For Ta5NbC6 (Pmmm), the question is which share of Ta replaced by Cr gives a volume per atom of 8.83 Å³, within 0.10 Å³. Calculations with PBEsol, run in Quantum ESPRESSO, are used to answer it. Calculations are available only at the following settings: 0, 40, 60, 80 and 100 %.

We begin at 40 %, where the calculation gives 10.31 Å³.
The value is above the target. One run alone does not show the direction, so we try 0 % next and obtain 10.95 Å³.
That moved away from the target. We therefore turn to the other side and try 60 %, obtaining 9.98 Å³.
Going on in the same direction, the next calculation is at 80 %. It gives 9.32 Å³.
Drawing a straight line through the last two points gives about 95 % for the target. The nearest setting we can use is 100 %. It gives 8.80 Å³.
That result is close enough to the target of 8.83 Å³, and no further runs are needed.